My question here is which of 11 crystals that contain aluminium reaches a transverse speed of sound of 1.789 km/s, with a tolerance of 0.100 km/s. I answered it by calculating candidates one after another with SevenNet-l3i5 in SevenNet.

The table below gives the mean atomic mass of every candidate, which was known before the search began.

| candidate | structure | mean atomic mass (u) |
|---|---|---|
| TaMnAlIr | F-43m | 114 |
| YAlGa2O6 | R3 | 35 |
| Hf8Al3Ga | P422 | 132 |
| ScZnAlO4 | R3m | 29 |
| AlCo | CsCl type | 43 |
| Al2B2SbAs3 | Cm | 53 |
| AlGa3Pb2O8 | P1 | 56 |
| LaYAl2O6 | P4/mmm | 38 |
| Mg5ZnAl2 | Amm2 | 30 |
| ScAlO3 | Imma | 24 |
| Al4Co2RhRu | I4/mmm | 54 |

To choose among the candidates, I rely on a trend seen in earlier results for crystals that contain aluminium: where the mean atomic mass is higher, the transverse speed of sound is mostly lower.

1. I began with LaYAl2O6, for which the transverse speed of sound comes out as 4.428 km/s.
2. Too high. The next choice is therefore Hf8Al3Ga, with a higher mean atomic mass of 132 u. Its result is 1.787 km/s.

That matches the target of 1.789 km/s, and the search among the crystals is complete.